One of 10 crystals with the rutile structure that contain fluorine with a band gap of 3.054 eV, within a tolerance of 0.300 eV, is sought. The candidates are calculated in turn with r2SCAN, using VASP.

Values of the mean atomic mass, known beforehand for every candidate, are collected in the following table.

| candidate | mean atomic mass (u) |
|---|---|
| ZnF2 | 34.5 |
| CdF2 | 50.1 |
| PdF2 | 48.1 |
| CaF2 | 26.0 |
| FeF2 | 31.3 |
| PtF2 | 77.7 |
| MnF2 | 31.0 |
| NiF2 | 32.2 |
| MgF2 | 20.8 |
| CoF2 | 32.3 |

The selection makes use of the observation, from earlier results for crystals with the rutile structure that contain fluorine, that a higher mean atomic mass is mostly accompanied by a smaller band gap.

As the first candidate, FeF2 is taken. Its band gap comes out as 1.222 eV.

This result is too low, so a crystal with a lower mean atomic mass is taken next: CaF2, with a mean atomic mass of 26.0 u. It gives 7.549 eV.

From a straight line through the two most recent results, a mean atomic mass of about 29.8 u is expected to meet the target. The next candidate is MnF2, whose mean atomic mass of 31.0 u comes closest, and the result is 3.013 eV.

The target of 3.054 eV is met within the tolerance, and the search among the crystals ends here.